# Picking a crystal by c-axis phonon-limited resistivity at 300 K from among crystals of space group P-6m2 that contain ruthenium

Which of these 16 crystals of space group P-6m2 that contain ruthenium has a c-axis phonon-limited resistivity at 300 K of 9.0 μΩ cm? We accept anything within 1.0 μΩ cm and check candidates one by one with PBEsol calculations in the unnamed code. Earlier calculations give us the Drude plasma energy of every candidate, as listed here:

```
candidate  Drude plasma energy (eV)
RhRu3                          7.52
RuMoGe                         4.88
RhRu5                          7.92
IrRu5                          8.20
Ru3Mo                          7.06
VRuGe                          5.18
NiRu5                          7.07
AlRu5                          5.94
TaRuGe                         5.74
PtRu3                          6.88
NbRuGe                         5.52
PtRu5                          7.23
CuRu3                          6.67
Ru5Mo                          7.24
IrRu3                          8.00
CuRu5                          6.69
```

Earlier results for crystals of space group P-6m2 that contain ruthenium show that those with a higher Drude plasma energy mostly have a lower c-axis phonon-limited resistivity at 300 K, and we use this to guide the choice.

We start with NbRuGe, and its c-axis phonon-limited resistivity at 300 K comes out as 18.2 μΩ cm. The result exceeds the target, so a higher Drude plasma energy is needed. CuRu5 has 6.69 eV and gives 20.1 μΩ cm. CuRu5 doesn't follow the rule of thumb, since its result lies further from the target. So there is more to it than the Drude plasma energy. To bring the value down, the next candidate needs a higher Drude plasma energy. That is IrRu3, with 8.00 eV, which gives 8.2 μΩ cm. That matches the target of 9.0 μΩ cm, and we can stop after three runs.